# Locating the strain along [010] under uniaxial stress at which ScCo3Rh3P4 (Pm) reached the desired density

For ScCo3Rh3P4 (Pm), the aim was to find the strain along [010] under uniaxial stress at which the density came to 8.06 g/cm³, to within 0.01 g/cm³. This was done by calculations with PBEsol, using VASP 6.6.1. Calculations could be performed at -3.6, -2.4, -1.2 and 0 %, and at these settings alone.

Starting at 0 %, the calculation gave 7.96 g/cm³. Because stretching a crystal usually lowers its density, and the value up to this point was too low, -2.4 % was taken as the next setting. It yielded 8.02 g/cm³. A straight line through the two most recent runs met the target at roughly -4.0 %. Since -3.6 % was the nearest available setting, it was taken next. It gave 8.05 g/cm³. With this value inside the tolerance, the search was complete after three runs.